Question: for which biaxial strain in the (001) plane is the volume per atom of ZrNbPb2O6 (Fm-3m) equal to 13.85 Å³, within 0.02 Å³? I settle it with calculations at the PBEsol level in VASP 6.6.1. I can only carry out calculations at 0, +0.8, +1.6 and +2.4 % and at no other setting.

My first calculation is at 0 %, and the result is 13.69 Å³. +1.6 % is the next setting I try, because the value is too low and stretching a crystal usually gives it more volume. It yields 14.00 Å³.

From the last two points, a straight line gives roughly +0.83 %. The closest setting I can use is +0.8 %, and it gives 13.84 Å³. With this I have met the target of 13.85 Å³ after three runs.